## Finding the wanted lattice parameter a among crystals of space group F-43m that contain platinum

Goal: among 9 crystals of space group F-43m that contain platinum, one with a lattice parameter a of 6.9496 Å, within 0.0400 Å. The lattice parameter a is calculated per candidate with PBE in the unnamed code.

The mean atomic mass of every candidate is already known and is listed below.

| candidate | mean atomic mass (u) |
|---|---|
| Li2PtSb | 82.7 |
| Li2GaPt | 69.7 |
| GdCdHgPt | 166.3 |
| GdAgHgPt | 165.2 |
| GdZnHgPt | 154.6 |
| GdMgHgPt | 144.3 |
| Li2InPt | 80.9 |
| Li2CdPt | 80.3 |
| FeCoPt2 | 126.2 |

Earlier results for crystals of space group F-43m that contain platinum show that those with a higher mean atomic mass mostly have a larger lattice parameter a. This guides the choice of the next candidate.

1. We start with Li2GaPt and obtain a lattice parameter a of 6.0704 Å.
2. This is too low, so the next candidate has a higher mean atomic mass: GdZnHgPt, with 154.6 u. It gives 6.8970 Å.
3. Drawing a straight line through the last two results gives a mean atomic mass of about 160.0 u for the target. Next, then, is GdAgHgPt (165.2 u), with 6.9703 Å.

With this result the target of 6.9496 Å is met, and the search among the crystals is complete.